**Crystals that contain selenium: locating a crystal with a prescribed minimum direct gap**

From 11 crystals that contain selenium, a crystal with a minimum direct gap of 2.5 eV, within 0.1 eV, was sought. Each candidate was calculated individually with SCAN+rVV10 in VASP 6.6.1.

Previously calculated values of the mean nearest-neighbour distance for the candidates are summarised below.

| candidate | structure | mean nearest-neighbour distance (Å) |
|---|---|---|
| Zn3HgSe4 | P-4m2 | 2.469 |
| GaSe | P-6m2 | 2.444 |
| CdSe | P6_3/mmc | 2.642 |
| Be2TeSe | I-42d | 2.293 |
| BeSe | P-3m1 | 2.222 |
| InSe | P-6m2 | 2.642 |
| CdSe | zinc blende | 2.642 |
| ZrSn3Se8 | P-3m1 | 2.710 |
| ScInSeS | R3m | 2.729 |
| MgAu2SiSe3S | Cm | 2.299 |
| Li2MgSiSe3S | Cm | 2.298 |

For crystals that contain selenium, previous results indicated that a larger mean nearest-neighbour distance was mostly accompanied by a smaller minimum direct gap. This trend was used to choose the next candidate. The search began with ZrSn3Se8, which gave 0.5 eV. The next candidate, Zn3HgSe4, was chosen for its smaller mean nearest-neighbour distance of 2.469 Å, because the previous value was too low. It gave 0.9 eV. As the last result was too low, the search moved to a smaller mean nearest-neighbour distance and took BeSe (2.222 Å), giving 4.7 eV. The result was too high, so a crystal with a larger mean nearest-neighbour distance was chosen next: GaSe, with a mean nearest-neighbour distance of 2.444 Å. It gave 1.3 eV. The result was too low, so a crystal with a smaller mean nearest-neighbour distance was chosen next: Be2TeSe, with a mean nearest-neighbour distance of 2.293 Å. It gave 2.5 eV. This matched the target of 2.5 eV within the tolerance, so this crystal was the one being looked for.